# Mean nearest-neighbour distance of ZnCdCu4Sn2S8 (P-42m) as a function of biaxial strain in the (001) plane, and where it meets the target

At what biaxial strain in the (001) plane does the mean nearest-neighbour distance of ZnCdCu4Sn2S8 (P-42m) come to 2.3352 Å, within 0.0006 Å? The runs below, done with PET-MAD-S 1.6 in UPET 0.3.1, answer this. I should say that runs are possible at -1, -0.5, 0, +0.5 and +1 % and at nothing in between.

The first run, at 0 %, gave 2.3397 Å. Up to now the value is too high. It is known that stretching a crystal usually moves its atoms apart. Following that, the search moves on to -0.5 %, where the result is 2.3366 Å. Since the last step helped but didn't go far enough, I continued to -1 %. The result was 2.3337 Å. So no available setting works here. The results for the neighbouring settings -1 % and -0.5 % bracket 2.3352 Å, but both miss the tolerance. -0.5 % is the closer one, giving 2.3366 Å. If we join the two results with a straight line, it reaches 2.3352 Å at about -0.74 %.